For SrF2 (fluorite), the biaxial strain in the (001) plane giving an isotopically pure lattice thermal conductivity at 300 K of 9.0 W/(m K) (within 0.2 W/(m K)) is determined by a series of PET-OMat-S runs in UPET 0.3.1. Calculations are available for -3.6, -2.4, -1.2 and 0 % only.

At 0 %, the first run yields 6.1 W/(m K). Since the value at the extreme setting was already too low, the search is limited to the settings on one side. -2.4 % is tried next and gives 8.9 W/(m K). With this, the tolerance is satisfied. In total, two runs were made.